In this example we had 12 sheets that contain germanium and wanted to find one with a minimum direct gap of 0.89 eV, within 0.03 eV. We calculated the minimum direct gap with rev-vdW-DF2 in VASP 6.6.1, one candidate at a time.

The mean nearest-neighbour distance of each candidate was already known from earlier calculations. We listed these values in the table below.

| candidate | form | mean nearest-neighbour distance (Å) |
|---|---|---|
| Ge2Sb2Se5 | single layer | 2.807 |
| ScGe2SbSe5 | single layer | 2.760 |
| Ge2Sn2TeSe3 | 2 layers | 2.710 |
| Ge2BiSbSe5 | parallel, Se over Sb | 2.824 |
| GeS | 4 layers | 2.449 |
| Sc2GeSe4 | single layer | 2.633 |
| GeAs | 2 layers | 2.476 |
| GeSnTe2 | single layer | 2.831 |
| Ge2BrN | 2 layers | 2.177 |
| Ge2Bi3SbTe8 | 2 layers | 3.015 |
| Ge2TeSe | 2 layers | 2.687 |
| GePbO2 | 2 layers | 2.003 |

Our choice was guided by earlier results for sheets that contain germanium. In those, a larger mean nearest-neighbour distance had mostly come with a smaller minimum direct gap. We began with Sc2GeSe4 and obtained a minimum direct gap of 0.79 eV. Since the value was too low, the next candidate needed a smaller mean nearest-neighbour distance. We took GeAs (2.476 Å), which gave 0.89 eV. Since this matched the target of 0.89 eV closely enough, we had found the crystal we wanted.